## Search among crystals that contain fluorine for a target band gap on the k-point mesh

Aim: among 13 crystals that contain fluorine, find one with a band gap on the k-point mesh of 3.27 eV (tolerance 0.10 eV). Each candidate is calculated in turn with PBE+U, using VASP 6.6.1. Gaps under 0.1 eV are given as zero.

Formation energy for each candidate, from earlier calculations:

| candidate | formation energy (eV/atom) |
|---|---|
| V4Cr2O9F3 (Amm2) | −2.58 |
| Na2CrPtF7 (Cc) | −2.46 |
| NiSn2F6 (Cmce) | −2.40 |
| KMnCdF6 (Imma) | −2.78 |
| BaYNiF7 (C2/c) | −3.69 |
| CrSbF7 (P2_1/m) | −2.61 |
| Rb3FeF5 (P4/mbm) | −2.78 |
| FeAgPbF6 (P-31c) | −2.36 |
| K2VOF5 (C2/c) | −2.98 |
| Rb2LiCrF6 (Fm-3m) | −3.13 |
| Rb3MnFe2F9 (P4/mmm) | −2.87 |
| CsMnF5 (Pmc2_1) | −2.79 |
| V5MnO9F3 (Amm2) | −2.59 |

For crystals that contain fluorine, a higher formation energy has mostly gone with a smaller band gap on the k-point mesh in earlier results. This guides the choice here.

Run 1: BaYNiF7, with a band gap on the k-point mesh of 4.59 eV. That is above the target. Moved to a higher formation energy with Rb2LiCrF6, at −3.13 eV/atom. Result: 4.08 eV. Since the last result is too high, tried Rb3MnFe2F9 (a higher formation energy, −2.87 eV/atom) and got 3.25 eV. Match found: this is the crystal that was looked for. Search closed.